The target is a work function of 2.65 eV for BaSi (Cmcm), with a tolerance of 0.01 eV. Runs with PBE in VASP 6.6.1 are made at different values of the thickness of a film with (001) faces until it is met. Calculations are available only at 6.2, 8.3, 10.4 and 12.5 Å.

The initial run is made at 10.4 Å and gives 2.49 eV. The target lies above this value. A second run at 6.2 Å is needed to see which way the value moves. It returns 2.65 eV. This meets the target of 2.65 eV within the tolerance. Two runs were needed in total.